### Adjusting biaxial strain in the (010) plane to set the band gap of MgGeO3 (Cmcm)

Objective: find the biaxial strain in the (010) plane at which the band gap of MgGeO3 (Cmcm) reaches 6.70 eV within 0.05 eV. Each run is a DD-RSH-CAM calculation in the unnamed plane-wave code. Structures used in these calculations had been relaxed with r2SCAN. Runs are available only at the following settings: -2, -1, 0, +1 and +2 %.

At 0 %, the calculated value is 6.48 eV.

The value is too low, and the direction of change is not yet known. A second run at -2 % gives 6.94 eV.

A straight line through the two most recent results crosses the target at approximately -1.0 %. Calculated at -1 %: 6.72 eV.

The search is terminated: the tolerance is satisfied after three runs.

Summary of all runs, in the order carried out:

<table>
<tr><th>strain (%)</th><th>band gap (eV)</th></tr>
<tr><td>0</td><td>6.48</td></tr>
<tr><td>-2</td><td>6.94</td></tr>
<tr><td>-1</td><td>6.72</td></tr>
</table>